Let us find the biaxial strain in the (0001) plane at which AlAgSeS (R3m) reaches a maximum zone-centre phonon frequency without LO shift of 501.0 cm⁻¹, to within 3.0 cm⁻¹. We try settings one at a time, calculating each with the unnamed plane-wave code at the PBE level. The available settings are limited to -3, -1.5, 0, +1.5 and +3 %.

Run one is at 0 % and yields 509.5 cm⁻¹.

The value is above the target, but a single run does not show the direction. A second run at -3 % gives 529.7 cm⁻¹.

A linear estimate from the last two runs puts the target at roughly +1.3 %. The nearest setting we can use is +1.5 %, which gives 496.0 cm⁻¹.

Neither 0 % nor +1.5 % gives a result within the tolerance, although the target of 501.0 cm⁻¹ lies between them and they are neighbouring settings. The nearer one is +1.5 %, at 496.0 cm⁻¹. If we join the two results with a straight line, the target is reached at about +0.9 %.